The task is to find, among 11 crystals that contain gallium, one whose maximum zone-centre phonon frequency without LO shift is 125 cm⁻¹ within 20 cm⁻¹. Candidates are calculated one by one with MACE-MPA-0, using MACE. Each candidate has a bulk modulus known from earlier calculations. These values appear in the following table.

```
candidate	structure	bulk modulus (GPa)
Zn2GaAgTe4	I-42m	40.6
Al2GaAsN2	Imm2	118.7
TiGaNiCu	P4mm	123.1
YGaN2	P4/mmm	157.9
GaCdS2Cl	P2/m	43.0
Th2GaH4	I4/mcm	99.1
GaNi3Bi	P-6m2	112.2
Ga3Ag2	P-3m1	58.1
GaIn4As4P	I-4m2	56.7
GaIn2Te3	C2/m	37.4
YAl3Ga2N6	Cm	156.6
```

Earlier results for crystals that contain gallium show that those with a higher bulk modulus mostly have a higher maximum zone-centre phonon frequency without LO shift. This trend guides the choice of candidates.

Calculated first, Ga3Ag2 has a maximum zone-centre phonon frequency without LO shift of 153 cm⁻¹.

This is too high, so a crystal with a lower bulk modulus comes next: GaIn4As4P, with 56.7 GPa. It gives 305 cm⁻¹.

Contrary to the rule of thumb, GaIn4As4P lies further from the target than the previous candidate. The bulk modulus alone does not decide the outcome, and the search goes on. Since the value exceeds the target, the search moves to Zn2GaAgTe4, whose bulk modulus of 40.6 GPa is lower. Its result is 191 cm⁻¹.

Above the target as it is, this result calls for a crystal with a lower bulk modulus. The choice falls on GaIn2Te3, with 37.4 GPa, which gives 112 cm⁻¹.

This crystal is the one sought, and the search ends after four runs.